# Looking through crystals that contain scandium for a crystal with a given formation energy

Which of 9 crystals that contain scandium has a formation energy of -2.68 eV/atom, within 0.09 eV/atom? We calculate the formation energy one candidate at a time with PBEsol in VASP. Earlier work has given us the mean nearest-neighbour distance for all candidates, shown in the following table.

```
candidate       structure  mean nearest-neighbour distance (Å)
Sc2Ni2Sn           P4/mbm                                 2.59
SrCaScReO6          F-43m                                 2.12
La3Sc2Al2BiO12        P-4                                 2.03
ScNbPt2              Amm2                                 2.69
ScAl6GaN8           F-43m                                 1.91
SrScSi4             I-4m2                                 2.52
Sc2GaN3              Immm                                 2.17
ScInB2O6              R32                                 1.53
ScIn5N6             P-4m2                                 2.14
```

Earlier results for crystals that contain scandium show that those with a larger mean nearest-neighbour distance mostly have a higher formation energy. We use this to guide the choice. Our first calculation is for ScAl6GaN8, and it gives a formation energy of -1.37 eV/atom. With the result above the target, the next choice is ScInB2O6, which has a smaller mean nearest-neighbour distance of 1.53 Å. Its result is -2.62 eV/atom. With this result within the tolerance, we have found our crystal after two runs in total.